To find a crystal among 10 crystals of space group R3c whose minimum direct gap is 5.929 eV, within 0.100 eV, we run HSE06 calculations in the unnamed code for one candidate at a time. The geometries used here come from an earlier relaxation with PBEsol.

The candidates and their known mean atomic mass are these:

| candidate | mean atomic mass (u) |
|---|---|
| MgTiO3 | 24.0 |
| AlBiO3 | 56.8 |
| LaYO3 | 55.2 |
| YInO3 | 50.3 |
| MgSiO3 | 20.1 |
| MgHfO3 | 50.2 |
| ScGaO3 | 32.5 |
| AlInO3 | 38.0 |
| AlGaO3 | 28.9 |
| MgPbO3 | 55.9 |

For crystals of space group R3c, a higher mean atomic mass mostly goes with a smaller minimum direct gap, as earlier results show. We use this to choose among the candidates.

We begin with MgPbO3, which gives 2.070 eV.

The result is too low. Following the rule of thumb, we pick MgSiO3, which has a lower mean atomic mass of 20.1 u, and obtain 7.487 eV.

The last two results, taken along a straight line, point to a mean atomic mass of about 30.4 u. Among those left, AlGaO3 with 28.9 u is nearest, and it gives 5.867 eV.

It matches the target of 5.929 eV, and the search stops with this crystal.